Effective electron mass across crystals that contain zinc: locating a target value

The question is which of 9 crystals that contain zinc has an effective electron mass of 0.572 mₑ, within 0.009 mₑ. The effective electron mass is calculated with mBJ in VASP, one candidate at a time. All structures were first relaxed with PBEsol and then used for these calculations. Values of the band gap, known from earlier calculations, are given for each candidate in the table below.

| candidate | band gap (eV) |
|---|---|
| Mg3Zn2CdO6 (Cm) | 3.332 |
| KZnF3 (cubic perovskite) | 6.791 |
| Mg3ZnSn2O8 (R-3m) | 2.828 |
| ZnGeN2 (R-3m) | 2.244 |
| ZnAlInSe4 (I-4) | 2.454 |
| MgZnAs2O7 (C2) | 4.351 |
| Zn2GeO4 (spinel) | 3.510 |
| ZnHgS2 (P3m1) | 1.687 |
| Zn3In2GeO8 (Cm) | 2.502 |

Earlier results show a trend among crystals that contain zinc: the band gap and the effective electron mass mostly rise together, so a larger band gap points to a larger effective electron mass. The candidates are chosen accordingly. For ZnAlInSe4, the first candidate, the result is 0.243 mₑ. With the result below the target, the search moves to a larger band gap and takes KZnF3 (6.791 eV), which gives 0.567 mₑ. This crystal meets the target of 0.572 mₑ, so the search ends after two runs.